Our aim is a minimum direct gap of 1.97 eV for PbO (P4/nmm), within 0.01 eV. The setting to vary is the uniaxial strain along x, and each run is a PBEsol calculation in the unnamed plane-wave code. Runs can be done at -3, -2.4, -1.8, -1.2 and 0 %, but not at any setting in between or beyond.

A first calculation at −1.2 % yields 1.92 eV. We are below the target, and with only one run we cannot say which way to go. Trying −1.8 % gives 1.89 eV. Drawing a straight line through the last two points puts the target near −0.20 %, so we run at 0 %, the closest setting available, and get 1.97 eV. This result is close enough, so no further runs are needed.